**Biaxial strain in the (0001) plane at which SiGe (P3m1) attains the wanted mean nearest-neighbour distance**

The biaxial strain in the (0001) plane at which the mean nearest-neighbour distance of SiGe (P3m1) reaches 2.4037 Å within 0.0003 Å is sought. It is determined by PET-OMAD-S calculations with UPET 0.3.1. Calculations can be carried out only at 0, +1.2, +2.4 and +3.6 %.

The first run, at 0 %, gives 2.3909 Å. It is known that stretching a crystal usually moves its atoms apart. With the current value too low, +1.2 % was therefore chosen next, and 2.3998 Å was obtained. Not far enough yet. The next run is made further on, at +3.6 %, and gives 2.4036 Å. This result lies within the tolerance of the target value, so no further runs were made.